At which pressure does the minimum optical phonon frequency of TiAl (P4/mmm) come to 287.93 cm⁻¹, within 1.00 cm⁻¹? I settle this with PBEsol calculations in VASP. I can run the calculations only at the following settings: 0, 2, 4, 6 and 8 GPa.

At 0 GPa, the first calculation yields 270.83 cm⁻¹.

Because the starting setting was already at the edge of the range and its result was too low, the search can only move in one direction. I take 2 GPa and obtain 277.92 cm⁻¹.

Drawing a straight line through the last two runs puts the target at roughly 4.8 GPa. I take 4 GPa, the nearest available, and get 283.46 cm⁻¹.

I estimate the target at about 5.6 GPa with a straight line through the previous two runs. Running at 6 GPa, the nearest setting, I obtain 288.30 cm⁻¹.

With this the target is met, and I close the search after four runs.

Below, the runs described in this protocol are given in the order in which I made them.

```
pressure (GPa)  min. optical phonon at Γ (cm⁻¹)
0                                        270.83
2                                        277.92
4                                        283.46
6                                        288.30
```